This study seeks the strain along [110] under uniaxial stress that brings the maximum zone-centre phonon frequency without LO shift of AlP (zinc blende) to 449.63 cm⁻¹, within 1.00 cm⁻¹, by means of PBEsol calculations with Quantum ESPRESSO. In the present work, only the settings -4.5, -3, -1.5 and 0 % were accessible to calculation.

At 0 %, the first result is 436.25 cm⁻¹.

A result that is too low at the outermost setting leaves only one direction open. The subsequent run therefore used -1.5 %, for which the value was 441.65 cm⁻¹.

The result approached the target without attaining it, and the next setting, -3 %, lies further on. It returns 447.17 cm⁻¹.

The last step went in the right direction but not far enough, so the next run is made further on, at -4.5 %. It gives 452.77 cm⁻¹.

No available setting meets the target of 449.63 cm⁻¹ within the tolerance. The adjacent settings -4.5 % and -3 % bracket it, and the nearer result is that of -3 %, namely 447.17 cm⁻¹. A straight line between the two results would reach the target near -3.7 %.